The biaxial strain in the (001) plane is varied until the volume per atom of TaNb3N4 (Pmm2) lies within 0.02 Å³ of 10.08 Å³. The volume per atom is obtained with PET-OMAD-S in UPET. Only the settings -3, -2, -1 and 0 % are available for calculation.

The search starts at -1 %, which gives 10.32 Å³. The last result was too high. The relevant physical fact is that stretching a crystal usually gives it more volume. Accordingly, -2 % was chosen next. This run gave 10.19 Å³.

A straight line through the last two runs reaches the target at about -2.8 %. The nearest available setting is -3 %, which gives 10.07 Å³. The deviation from 10.08 Å³ is within the tolerance. In total, the search took three runs.